For Li3Sb (Fm-3m), the question was at which biaxial strain in the (001) plane its in-plane stress would equal -0.918 GPa, to within 0.090 GPa. Runs with r2SCAN in VASP were made to answer it. Runs could be performed only at -1.6, -0.8, +0.8 and +1.6 %.

The search began at -0.8 %, which gave -0.453 GPa. The result up to this point had been too high. As more stretching needs more tensile stress, -1.6 % lay on the side that should correct this, and it gave -0.948 GPa. Since this fell within the tolerance, the search stopped after two runs.